Which of 11 point defects in crystals that contain gallium has a maximum gap near the Fermi level of 0.6 eV, within 0.1 eV? Candidates were calculated one at a time with LDA in the unnamed plane-wave code.

Each candidate's distance to the site's neighbours, known from previous calculations, is shown in the table below.

```
candidate   crystal structure                      defect  mean distance to neighbours (Å)
Al3GaO6                    R3  Sn-doped, cell of 40 atoms                             2.17
AlGa3P4                 P-43m  Sn-doped, cell of 32 atoms                             2.50
GaAlAs2                    Cm  Sn-doped, cell of 24 atoms                             2.62
InGaZnO4                  R3m  Ge-doped, cell of 28 atoms                             1.86
GaAlP2                    R3m                      25% Si                             2.29
Ga2BP3                     Cc  Se-doped, cell of 36 atoms                             2.12
AlGaCu2Se4                I-4  As-doped, cell of 32 atoms                             2.34
GaAs                 wurtzite  Pb-doped, cell of 48 atoms                             2.69
Ga2InN3                  P3m1  Pb-doped, cell of 36 atoms                             2.16
AlGaO3                    R3c                    12.5% Si                             1.81
AlGa2N3                  P3m1  Sn-doped, cell of 48 atoms                             2.07
```

The candidates were ordered using earlier results for point defects in crystals that contain gallium: in those, a larger distance to the site's neighbours mostly meant a smaller maximum gap near the Fermi level. For AlGaO3 with 12.5% Si, the first candidate, the maximum gap near the Fermi level came out as 3.9 eV. Since the value exceeded the target, Sn-doped GaAlAs2, with its larger distance to the site's neighbours of 2.62 Å, was taken next, giving 0.6 eV. The crystal sought had been found, after two runs.